# Screening of crystals of space group Pm that contain silicon for a given density

We looked for a density of 8.681 g/cm³, within 0.300 g/cm³, among 12 crystals of space group Pm that contain silicon. One candidate at a time was calculated with SevenNet-l3i5 in SevenNet. The candidates and their known mean atomic mass are listed below.

\begin{tabular}{lr}
\hline
candidate & mean atomic mass (u) \\
\hline
Co2NiPtSi4 & 60.50 \\
Si3Ge2CN8 & 25.26 \\
Pt3IrSi4 & 111.22 \\
Ni3Pd2PtSi2 & 80.02 \\
ZrHfTi2Si8 & 49.18 \\
ZrTi3Si2Ge2 & 54.53 \\
PdPtSi & 109.86 \\
Co2Ni2Si3Ge & 49.02 \\
Pd3IrSi4 & 77.98 \\
V2NiPt5Si8 & 85.04 \\
Ni7PdSiGe7 & 65.86 \\
Si2GeSnO8 & 31.29 \\
\hline
\end{tabular}

In earlier results for crystals of space group Pm that contain silicon, crystals whose mean atomic mass is higher mostly have a higher density. We rely on this trend when selecting candidates. The first candidate was V2NiPt5Si8, with a density of 9.794 g/cm³. To lower the result, the next candidate needed a lower mean atomic mass. Pd3IrSi4, with 77.98 u, gave 8.602 g/cm³. It is therefore the crystal that was looked for. The search required two runs.